**Crystals that contain hafnium screened for a target Debye temperature**

This entry records the search for a crystal, among 12 crystals that contain hafnium, with a Debye temperature of 238.1 K, within 10.0 K. The Debye temperature is calculated with PET-OMat-S in UPET, one candidate at a time. Earlier calculations provide the volume per atom for every candidate, as given in the following table.

```
candidate,structure,volume per atom (Å³)
Hf4TeSe2S5,Cm,25.1
ZrHf5N6,P-3m1,11.7
HfTi5Ga4,P4/m,17.0
ZrHfNbNiSi4,P1,15.7
Hf2NbMoC4,R3m,11.7
Hf2TiMoN4,I4/mmm,10.8
GdHf2Ge2,I4/mmm,21.8
Hf2InN3,Immm,12.2
HfSe2,Pca2_1,23.2
HfVNi4,Pmmn,12.9
HfTi2AlN,Cmcm,14.9
Na2HfCoO4,C2/m,11.8
```

The search is guided by earlier results for crystals that contain hafnium: in these, a larger volume per atom is mostly accompanied by a lower Debye temperature.

1. Hf2InN3 is taken as the starting candidate, and its Debye temperature is found to be 404.4 K.
2. With the value too high, HfTi5Ga4 is chosen next for its larger volume per atom of 17.0 Å³. The calculation returns 397.2 K.
3. That is too high, so the next candidate has a larger volume per atom: HfSe2, at 23.2 Å³. It gives 242.5 K.

This crystal therefore meets the target of 238.1 K within the tolerance and is the one sought.